Locating a required electron affinity among films that contain oxygen

With r2SCAN+rVV10 in the unnamed plane-wave code, 11 films that contain oxygen are calculated one at a time until an electron affinity within 0.1 eV of 4.3 eV is found. The table below lists the band gap of each candidate, taken from earlier calculations.

| candidate | crystal structure | film | band gap (eV) |
|---|---|---|---|
| TiO2(110) | I4_1/amd | 9.3 Å | 2.6 |
| PbO2(010) | Pbcn | 11.9 Å | 0.5 |
| SrTa2O6(10-11) | P-31m | 10.4 Å | 4.8 |
| InGaZnO4(11-20) | R3m | 8.4 Å | 1.9 |
| ScAl2InO6(010) | P2_1/c | 10.3 Å | 2.6 |
| In2O3(11-20) | R-3c | 11.0 Å | 1.1 |
| LiNbO3(0001) | R-3 | 9.5 Å | 4.5 |
| HfGeO4(101) | I4_1/a | 8.8 Å | 4.0 |
| Ca4P2O(100) | I4/mmm | 11.3 Å | 0.3 |
| Y2ZnNiO6(11-20) | R-3 | 8.1 Å | 0.7 |
| TaVO5(010) | P2_1/m | 9.3 Å | 1.5 |

Among films that contain oxygen, earlier calculations indicate that a larger band gap usually goes with a smaller electron affinity, and the search is guided accordingly.

First to be calculated is Y2ZnNiO6(11-20), with 5.9 eV. The result exceeds the target. The next candidate therefore has a larger band gap: TiO2(110) (2.6 eV), which gives 4.3 eV. The crystal sought has thus been found, and the search is complete.